Our aim is a crystal with a bulk modulus of 110.72 GPa, within 8.00 GPa, among 11 crystals of space group P2_1/c that contain oxygen. We calculate candidates one after the other with SevenNet-l3i5 in SevenNet.

Earlier calculations provide the volume per atom of each candidate, listed below.

| candidate | volume per atom (Å³) |
|---|---|
| TiIrO4 | 10.925 |
| Gd2LuScO6 | 13.347 |
| NaBO2 | 13.579 |
| RbCOF3 | 16.702 |
| LaYAl2O6 | 13.470 |
| YScAl2O6 | 11.751 |
| ScTaO4 | 12.186 |
| TaNbO4 | 12.179 |
| BaSnO2 | 20.606 |
| Ba2As2O5 | 18.697 |
| LaLuAl2O6 | 12.963 |

Earlier results for crystals of space group P2_1/c that contain oxygen show that those with a larger volume per atom mostly have a lower bulk modulus, and this guides the choice.

The search begins with Gd2LuScO6. Its bulk modulus is 152.12 GPa.

Too high. We therefore turn to NaBO2, whose volume per atom is larger at 13.579 Å³, and obtain 37.75 GPa.

To bring the value up, we take LaYAl2O6, a crystal with a smaller volume per atom of 13.470 Å³. The result is 104.37 GPa.

This crystal meets the criterion, and the search closes.